Finding a crystal with a wanted formation energy among crystals of space group P-3m1

Goal of this workflow: among 11 crystals of space group P-3m1, find one whose formation energy is within 0.09 eV/atom of -2.57 eV/atom. The candidates are calculated one at a time in VASP 6.6.1 at the PBEsol level. Earlier calculations give the mean nearest-neighbour distance of all candidates, collected in the following table.

```
candidate  mean nearest-neighbour distance (Å)
Sc2GaInO6                                 2.06
Mn2NiO3                                   2.12
ZrV2N3                                    2.09
AlFe2Co3                                  2.42
Sc3AuPt2                                  2.82
HfW3Mo2N6                                 2.18
ScAl3O6                                   1.89
SnPb2SeS2                                 2.94
Hf2AlC3                                   2.24
ZrHfTiN3                                  2.19
TiNbCrN3                                  2.09
```

In earlier results for crystals of space group P-3m1, the formation energy was mostly higher where the mean nearest-neighbour distance was larger. We use that to pick the next candidate. The first candidate is TiNbCrN3, and its formation energy comes out at -1.24 eV/atom. Too high, so we pick a candidate with a smaller mean nearest-neighbour distance. ScAl3O6 has 1.89 Å and gives -3.18 eV/atom. The last two results, joined by a straight line, point to a mean nearest-neighbour distance near 1.95 Å. Running Sc2GaInO6, whose mean nearest-neighbour distance of 2.06 Å is the nearest among those left, gives -2.56 eV/atom. Since the value is within the tolerance, this is the crystal the search was meant to find.